Using PBEsol in the unnamed plane-wave code, the biaxial strain in the (110) plane was adjusted from run to run to bring the Drude plasma energy of Au (fcc) to 8.816 eV, within 0.006 eV. The available settings are limited to -1.5, 0, +1.5 and +3 %.

At -1.5 %, the starting point, the result is 8.941 eV.
The first run used a setting at one end of the available range, and its value was too high. Only settings on one side therefore remain, and the next is 0 %, which gives 8.932 eV.
The direction was correct but the step too short. A run at +3 % returns 8.818 eV.
As this is close enough to the target of 8.816 eV, no further runs were needed.